## The mean nearest-neighbour distance of crystals of three elements: a search for a wanted value

Among 10 crystals of three elements, we look for one whose mean nearest-neighbour distance is 3.1917 Å, to within 0.0300 Å. Each candidate is calculated separately with r2SCAN, using the unnamed code. Below, the candidates are listed with their mean atomic mass, which we know beforehand.

\begin{tabular}{lrr}
\hline
candidate & structure & mean atomic mass (u) \\
\hline
LaLuO3 & P-6m2 & 72.38 \\
LaScPb & I4/mmm & 130.36 \\
Ca4As2O & I4/mmm & 46.59 \\
TaNbGe & I4/mmm & 115.50 \\
Si3GeO8 & Immm & 23.74 \\
Ag2SiSe3 & Cmc2\_1 & 80.12 \\
NbGaN2 & P3m1 & 47.66 \\
NbRuMo2 & F-43m & 96.47 \\
Mg3Zn2O5 & I4/mmm & 28.37 \\
GeSn2As4 & P2\_1/m & 87.11 \\
\hline
\end{tabular}

Earlier results for crystals of three elements show that those with a higher mean atomic mass mostly have a larger mean nearest-neighbour distance. We use this to guide the choice of candidates.

1. The calculation for NbGaN2 comes first and gives 1.9852 Å.
2. This is too low, so we turn to a crystal with a higher mean atomic mass: LaScPb, whose mean atomic mass is 130.36 u. It gives 3.2117 Å.

Since this falls within the tolerance, this crystal is the answer, found after two runs.